**Matching a required elastic constant C44 within a set of crystals of the CsCl type that contain ruthenium**

This search looked for a crystal among 11 crystals of the CsCl type that contain ruthenium whose elastic constant C44 was 142.58 GPa to within 4.00 GPa. Each candidate was calculated separately with PET-OMat-S in UPET. For each candidate, formation energy was available from earlier calculations and is shown here.

| candidate | formation energy (eV/atom) |
|---|---|
| CuRu | 0.443 |
| AlRu | −0.626 |
| TiRu | −0.745 |
| MnRu | 0.004 |
| ScRu | −0.498 |
| HfRu | −0.791 |
| RuGe | −0.215 |
| FeRu | 0.173 |
| RuSi | −0.619 |
| ZrRu | −0.652 |
| VRu | −0.219 |

Earlier results for crystals of the CsCl type that contain ruthenium showed that those with a higher formation energy mostly had a higher elastic constant C44. This guided the choice of candidates.

The first calculation, for CuRu, gave 163.20 GPa. The value was too high. The search moved to a lower formation energy with FeRu (0.173 eV/atom), which gave 145.07 GPa. Its result lay close enough to the target of 142.58 GPa, so this was the crystal that was looked for.